# Screening films that contain strontium for a specified electron affinity

The target is an electron affinity of 3.11 eV, within 0.06 eV, among 8 films that contain strontium. Calculations with LDA in SIESTA 5.4.2 were done for one candidate at a time. The crystal structures had already been relaxed with PBE before these calculations were done. Earlier calculations give the band gap for every candidate, as shown in the following table.

| candidate | crystal structure | film | band gap (eV) |
|---|---|---|---|
| Sr3Hg2PbCl12(11-20) | – | 8 Å, Hg at the surface | 2.422 |
| SrMoO4(001) | I4_1/a | 6.1 Å | 3.662 |
| SrMgF4(010) | Cmc2_1 | 14.7 Å | 6.087 |
| SrTiNi2Sb2(11-20) | R3m | 4.3 Å | 0.383 |
| Sr2H3I(11-20) | P-3m1 | 4.2 Å | 3.179 |
| SrPbCl4(11-20) | – | 8 Å, Pb at the surface | 3.237 |
| Sr3Ca2PbCl12(11-20) | – | 8 Å, Ca at the surface | 3.691 |
| Sr3Ge2PbCl12(11-20) | – | 8 Å, Ge at the surface | 3.024 |

In earlier results for films that contain strontium, the band gap and the electron affinity mostly move in opposite directions, with a larger band gap going with a smaller electron affinity, and this guided the choice.

First, Sr2H3I(11-20) was calculated, and the result is 1.33 eV. The value is below the target, so the next candidate has a smaller band gap. This is SrTiNi2Sb2(11-20) (0.383 eV), which gives 3.15 eV. The result is within the tolerance of the target, which means this is the crystal being looked for. The search took two runs.